For Na6BiSb (P-6m2), we look for the strain along [0001] under uniaxial stress at which the maximum zone-centre phonon frequency without LO shift equals 193.9 cm⁻¹ within 1.0 cm⁻¹. Each run uses PET-MAD-S 1.6 in UPET 0.3.1. The calculations cover only the settings -1, 0, +1 and +2 %.

The first run, at +2 %, gives 189.5 cm⁻¹. With the first run at the outermost setting and its value too low, all remaining settings lie on a single side. The calculation therefore continues with +1 %, which yields 194.3 cm⁻¹.

That meets the target: at +1 % the value is 194.3 cm⁻¹, after two runs. An interpolation between the runs puts the exact value of 193.9 cm⁻¹ near +1.08 %.